Calculations with PBE in Quantum ESPRESSO are used to identify which of 13 point defects in crystals that contain nitrogen has a change in volume per atom of 2.233 %, to within 0.300 %. They are done one candidate at a time.

The table below lists the distance to the site's neighbours of every candidate, taken from earlier calculations.

```json
[
  {"candidate": "Ta6CN2", "crystal structure": "P-31m", "defect": "O-doped, cell of 27 atoms", "mean distance to neighbours (Å)": 2.2075},
  {"candidate": "Ti4C3N", "crystal structure": "R-3m", "defect": "Cl-doped, cell of 32 atoms", "mean distance to neighbours (Å)": 2.3828},
  {"candidate": "HfTi2MoN4", "crystal structure": "P3m1", "defect": "Nb-doped, cell of 32 atoms", "mean distance to neighbours (Å)": 2.2374},
  {"candidate": "ScAl2N3", "crystal structure": "P-3m1", "defect": "C-doped, cell of 36 atoms", "mean distance to neighbours (Å)": 2.1404},
  {"candidate": "Si5GeN8", "crystal structure": "Pm", "defect": "In-doped, cell of 28 atoms", "mean distance to neighbours (Å)": 2.0327},
  {"candidate": "HfGeSn2N4", "crystal structure": "Cm", "defect": "V-doped, cell of 32 atoms", "mean distance to neighbours (Å)": 1.8789},
  {"candidate": "YSc2N3", "crystal structure": "Immm", "defect": "Si-doped, cell of 30 atoms", "mean distance to neighbours (Å)": 2.5558},
  {"candidate": "YIn3N4", "crystal structure": "Pm-3m", "defect": "Se-doped, cell of 32 atoms", "mean distance to neighbours (Å)": 2.6427},
  {"candidate": "Zr2HfCN2", "crystal structure": "Imm2", "defect": "25% Cl", "mean distance to neighbours (Å)": 2.6186},
  {"candidate": "Y2Sc2Al3N7", "crystal structure": "R-3m", "defect": "14.3% O", "mean distance to neighbours (Å)": 2.2818},
  {"candidate": "Ti8CN7", "crystal structure": "Cmmm", "defect": "14.3% P", "mean distance to neighbours (Å)": 2.2824},
  {"candidate": "In2AsN", "crystal structure": "P3m1", "defect": "25% Cd", "mean distance to neighbours (Å)": 2.2291},
  {"candidate": "Ti2NbCN2", "crystal structure": "P-3m1", "defect": "11.1% Ta", "mean distance to neighbours (Å)": 2.1537}
]
```

Earlier results for point defects in crystals that contain nitrogen show that those with a larger distance to the site's neighbours mostly have a larger change in volume per atom. This guides the choice of the next candidate.

The first candidate is Zr2HfCN2 with 25% Cl, and its change in volume per atom comes out as 9.040 %. The result exceeds the target. The next candidate therefore has a smaller distance to the site's neighbours: O-doped Ta6CN2 (2.2075 Å), which gives 0.216 %. According to a straight line through the last two points, the target lies at a distance to the site's neighbours of about 2.3015 Å. The remaining candidate closest to this is Ti8CN7 with 14.3% P (2.2824 Å), giving 7.719 %. From the last two results, a linear estimate places the target near a distance to the site's neighbours of 2.2276 Å. In2AsN with 25% Cd, with 2.2291 Å, is the nearest candidate left and gives −3.020 %. A linear estimate from the last two results suggests a distance to the site's neighbours of about 2.2552 Å. The closest remaining candidate is Nb-doped HfTi2MoN4, at 2.2374 Å, which yields −0.598 %. Since the value lies below the target, Y2Sc2Al3N7 with 14.3% O follows, with its larger distance to the site's neighbours of 2.2818 Å. It yields 2.281 %. This crystal is therefore the one that was sought, and the search ends here.